The question now is at which share of Sn replaced by C the lattice parameter a of SiSn (P-6m2) reaches 3.3745 Å, to within 0.0600 Å. I answer it with PBEsol+D3(BJ) calculations in GPAW 26.7.0. Keep in mind that the only settings I am able to compute are 0, 33.3, 66.7, 83.3 and 100 %.

The first run, at 83.3 %, gives 3.2237 Å. So far the result is too low, but one point alone does not show the direction. At 100 % I obtain 3.0550 Å. A straight line through the last two runs reaches the target at about 68 %. The nearest setting available is 66.7 %, which gives 3.4077 Å. The result lies within the tolerance of the target, so I am done after three runs.